Which pressure brings the lattice parameter a of SrSnO3 (cubic perovskite) to 4.0869 Å, give or take 0.0040 Å? The answer comes from PBEsol calculations in SIESTA. At present, the runs are limited to 0, 2.5, 5 and 10 GPa.

Starting at 10 GPa gives a value of 4.0090 Å. It is known that pressure usually shortens the lattice parameters. With the current value too low, the next setting is 5 GPa, and it gives 4.0441 Å. The last two runs, joined by a straight line, point to about -1.1 GPa. The nearest setting available is 0 GPa, and it gives 4.0851 Å. This is within the tolerance, so the search ends here.